This section describes a search over 16 crystals that contain sulfur. The target is a quasiparticle mass enhancement of 1.13, with a tolerance of 0.02, and each quasiparticle mass enhancement is computed with PBEsol+DMFT in w2dynamics, one candidate at a time. All structures used here were first relaxed with r2SCAN. The calculations assume a paramagnet at 600 K. Earlier calculations provide the maximum instantaneous d-shell moment of every candidate, as summarized in the following table.

| candidate | structure | max. instantaneous moment of a d shell (μB) |
|---|---|---|
| Sr2Ni2S5O | Amm2 | 1.1 |
| CuS | P6_3mc | 0.6 |
| NiWS4 | P2/c | 1.0 |
| Fe2S3 | R-3c | 1.7 |
| TiZnCu2Se2S2 | Ama2 | 1.5 |
| VS | I4_1md | 1.9 |
| NbS | rock salt | 1.8 |
| CuS | zinc blende | 0.6 |
| ZnCuS2 | P3m1 | 0.3 |
| TiV3S8 | Immm | 1.9 |
| Ti3VS8 | Immm | 1.9 |
| Ba6Ni5S15 | R32 | 1.1 |
| NbS | P6_3/mmc | 1.8 |
| VS | Pnma | 1.9 |
| VGe3S8 | Immm | 1.8 |
| Ti2S | P6_3/mmc | 1.6 |

Among crystals that contain sulfur, a larger maximum instantaneous d-shell moment mostly goes with a larger quasiparticle mass enhancement, according to earlier results. This guided which candidate to try next.

First we calculate Sr2Ni2S5O and obtain 1.18. Too high, so we move to a smaller maximum instantaneous d-shell moment. The candidate NiWS4 has 1.0 μB and gives 1.14. This is within the tolerance of the target value, so this crystal is the one we wanted and no further candidates need to be checked.